# Adjusting pressure to reach a target volume per atom in Sr2ZrNbO6 (P4/mmm)

For Sr2ZrNbO6 (P4/mmm), we look for the pressure that gives a volume per atom of 13.644 Å³ within 0.030 Å³. The volume per atom is calculated with PBE, using Quantum ESPRESSO. Runs can be done at 0, 2, 4 and 8 GPa, and at no other setting.

Run 1 is at 0 GPa and gives 13.973 Å³. The next run uses 2 GPa and gives 13.805 Å³. This choice follows from two facts: the value so far is too high, and pressure lowers the volume per atom. The linear estimate from the last two runs is about 3.9 GPa. At 4 GPa, the nearest available setting, the result is 13.647 Å³. No further runs are needed, because this value is within the tolerance. In total, the search took three runs.

The table below lists all runs described above, in the order in which they were made.

<table>
<tr><th>pressure (GPa)</th><th>volume per atom (Å³)</th></tr>
<tr><td>0</td><td>13.973</td></tr>
<tr><td>2</td><td>13.805</td></tr>
<tr><td>4</td><td>13.647</td></tr>
</table>